The runs below search for the biaxial strain in the (0001) plane that gives SiC (P6_3mc) a density of 3.163 g/cm³, allowing 0.007 g/cm³ either way. They were done with Vashishta in LAMMPS. The data set contains runs for -1.6, -0.8, 0, +0.8 and +1.6 %, and for no other settings.

The first setting tried is 0 %, and the result is 3.228 g/cm³. The current value is too high, and stretching a crystal usually lowers its density. The search therefore moves to +0.8 %, which gives 3.195 g/cm³. Following a straight line through the two most recent runs, the target would be met at roughly +1.58 %. At +1.6 %, the nearest setting, the result is 3.162 g/cm³. That lies close enough to the target of 3.163 g/cm³, so no further runs are needed.